Here is the search for a minimum optical phonon frequency of 60.3 cm⁻¹, within 3.0 cm⁻¹, among 10 crystals of space group Cm. The minimum optical phonon frequency was calculated for one candidate at a time, with PET-MAD-S 1.6 in UPET 0.3.1.

Here are the bulk moduli of the candidates, as known from previous calculations:

| candidate | bulk modulus (GPa) |
|---|---|
| Ti2RuWO8 | 164.57 |
| Ge3Sn2 | 50.79 |
| Ga5SbAs3P | 62.30 |
| Al3GaIn2P6 | 75.24 |
| AlGa5N6 | 192.34 |
| GaGeSn2 | 55.47 |
| AlGa4Sb4P | 53.16 |
| TaNb3As2N2 | 208.77 |
| ZrSi3Ge4 | 79.47 |
| Ge2SnTe2S | 26.29 |

For crystals of space group Cm, previous results suggest that where the bulk modulus is higher, the minimum optical phonon frequency is mostly higher too. I let that guide the search. Ti2RuWO8 was calculated first and gave a minimum optical phonon frequency of 78.4 cm⁻¹. That is too high, so the next candidate had a lower bulk modulus: ZrSi3Ge4, at 79.47 GPa. It gave 85.0 cm⁻¹. The result for ZrSi3Ge4 moved away from the target, against the rule of thumb, so the bulk modulus is clearly not all that counts. With the result too high, I turned to Ge3Sn2, which has a lower bulk modulus (50.79 GPa), and obtained 52.1 cm⁻¹. A linear estimate from the last two points suggests a bulk modulus of roughly 57.94 GPa. The closest remaining candidate is GaGeSn2 at 55.47 GPa, which gave 46.6 cm⁻¹. With GaGeSn2 the search went backwards, despite the rule of thumb, so the bulk modulus evidently isn't everything. With the result too low, I turned to Al3GaIn2P6, which has a higher bulk modulus (75.24 GPa), and obtained 60.7 cm⁻¹. So this is the crystal in question, and the search ended after five runs.